Selection of a candidate from crystals of space group R3 on the basis of minimum direct gap

Which of 10 crystals of space group R3 has a minimum direct gap of 1.993 eV within 0.100 eV? To answer this, candidates were calculated one after another using r2SCAN as implemented in VASP. Prior to these calculations, the geometries were optimised with PBE.

The candidates and their known mean atomic mass are as follows.

| candidate | mean atomic mass (u) |
|---|---|
| ZrMn2SnO6 | 41.6 |
| Sc2SnPbO6 | 51.2 |
| CaSc2SnO6 | 34.5 |
| ZrFe2PbO6 | 50.6 |
| Na3AsH6O7 | 15.4 |
| Sc3GaO6 | 30.1 |
| Na3VH6O7 | 14.0 |
| Na3TaH6O7 | 21.6 |
| Na3NbH6O7 | 16.5 |
| InB2P3 | 38.2 |

Earlier results for crystals of space group R3 show that those with a higher mean atomic mass mostly have a smaller minimum direct gap, and this trend was used to guide the choice of candidates. The first calculation, for ZrFe2PbO6, yields a minimum direct gap of 1.584 eV. The result is under the target, so we moved to ZrMn2SnO6, a crystal with a lower mean atomic mass (41.6 u). Its value is 1.988 eV. The search thus ends with this crystal, whose value agrees with the target of 1.993 eV within the tolerance.